Search over biaxial strain in the (010) plane for a prescribed strain normal to the plane in Nb7MoN8 (Pmm2)

Target: a strain normal to the plane of 0.94 % (tolerance 0.09 %) for Nb7MoN8 (Pmm2), adjusted through the biaxial strain in the (010) plane. Method: PBE, VASP. Calculations are available only at -1.6, -0.8, +0.8 and +1.6 %.

A first run was made at −0.8 %. It gives 0.47 %.
The value obtained so far is too low, and a crystal that is stretched in a plane usually gets thinner across it. The search therefore moved to −1.6 %, where the result is 0.93 %.
This is within the tolerance, and the search ends after two runs.